## A crystal with the chosen band gap among crystals that contain hafnium

The question is which of 11 crystals that contain hafnium has a band gap of 0.840 eV, within 0.100 eV. The band gap is calculated for one candidate at a time with HSE06@PBE in GPAW. The crystal structures had been relaxed with PBE+D3(BJ) before these calculations.

For all candidates the mean atomic mass is known in advance:

```
candidate           mean atomic mass (u)
HfSnCl8 (P2)                          58
Hf3SeS5 (P3m1)                        86
ZrHfSe3S (P3m1)                       90
HfS3 (P2_1/m)                         69
ZrHf2Te2S4 (C2/m)                     92
ZrHfSn2S8 (Pm)                        64
Zr2Hf3Se10 (P-3m1)                   101
ZrHfBr8 (P2)                          91
ZrHfSnS6 (P3m1)                       65
Hf3PtS8 (P2/m)                        82
HfSnS4 (P3m1)                         71
```

For crystals that contain hafnium, earlier results suggest that a higher mean atomic mass mostly goes with a smaller band gap, and the choice of candidates follows this.

Starting with HfS3, the band gap is 1.998 eV. Above target. The next choice is Hf3PtS8, with a higher mean atomic mass of 82 u, giving 1.619 eV. That is too high, so the next candidate should have a higher mean atomic mass: ZrHf2Te2S4, with 92 u. It gives 0.830 eV. This is the crystal that was looked for, so the search ends here.